The question is at which biaxial strain in the (11-20) plane the density of MoB2 (P6_3/mmc) reaches 6.69 g/cm³, within 0.02 g/cm³. Calculations with PET-OMat-S in UPET 0.3.1 are used to answer it. Calculations are available only at 0, +1.5, +3 and +4.5 %.

Starting at 0 %, the calculation returns 6.85 g/cm³. So far the value is too high. The relevant fact is that stretching a crystal usually lowers its density. Accordingly, +1.5 % is tried next. Its result is 6.70 g/cm³. The target of 6.69 g/cm³ is thus met within the tolerance. The search ends after two runs.